### Which share of Ti replaced by Sn gives ZrTiO4 (Pmma) the required mean nearest-neighbour distance

The task is to find the share of Ti replaced by Sn at which the mean nearest-neighbour distance of ZrTiO4 (Pmma) reaches 2.07 Å, within 0.01 Å. PBEsol calculations in the unnamed code provide the answer. We can run calculations only at 0, 25, 50, 75 and 100 %.

Starting at 25 %, the result is 2.02 Å.

The value falls short of the target. A single run gives no direction, so we try 0 % next and get 2.01 Å.

The last step goes the wrong way, so the next run moves to the other side, 50 %. It gives 2.03 Å.

We need to go further in the same direction and run 75 %, which returns 2.05 Å.

A linear estimate from the last two results points to roughly 100 %, so the next run goes to 100 %, the closest available setting, and returns 2.08 Å.

The result lies within the tolerance, which ends the search after five runs.